**Selecting from films that contain titanium by surface energy**

The question was which of 11 films that contain titanium came to a surface energy of 1.35 J/m², within 0.06 J/m². Candidates were calculated one after the other with r2SCAN+rVV10 in the unnamed code.

The table below records the mean nearest-neighbour distance of the candidates, taken from earlier calculations.

| candidate | crystal structure | film | mean nearest-neighbour distance (Å) |
|---|---|---|---|
| TiFe2Si(110) | Heusler | 9.9 Å | 2.398 |
| Ti3Al2Mo(11-20) | P-3m1 | 8.9 Å | 2.671 |
| KLaTiO4(100) | P4/nmm | 7.6 Å | 2.089 |
| HfTiSi2Ge2(110) | F222 | 8.6 Å | 2.533 |
| TiO2(110) | Pbcn | 10.5 Å | 1.849 |
| MgTiO3(0001) | R-3 | 9.2 Å | 1.885 |
| Ti2In5(100) | P4/mbm | 5.0 Å | 2.858 |
| ZrHfTiN3(010) | Imm2 | 4.5 Å | 2.144 |
| TiSi(100) | Pnma | 16.3 Å | 2.457 |
| ZrTi3O8(010) | Cmmm | 10.0 Å | 1.909 |
| TiGeO4(100) | Cmmm | 9.6 Å | 1.851 |

Among films that contain titanium, a larger mean nearest-neighbour distance had mostly gone with a higher surface energy in earlier results. The search was steered by this.

A first calculation on Ti2In5(100) gave a surface energy of 1.44 J/m².

Result too high. Moved to a smaller mean nearest-neighbour distance with HfTiSi2Ge2(110) (2.533 Å): 2.18 J/m².

The run on HfTiSi2Ge2(110) did not follow the rule of thumb and took the result away from the target. Other factors besides the mean nearest-neighbour distance were at work. The search went on. To bring the value down toward the target, a smaller mean nearest-neighbour distance was tried: ZrHfTiN3(010), at 2.144 Å, which gave 1.84 J/m².

Above target, so the search went to MgTiO3(0001), whose mean nearest-neighbour distance of 1.885 Å is smaller. Result: 1.40 J/m².

Its result lay within the tolerance, so this was the crystal looked for. The search ended after four runs.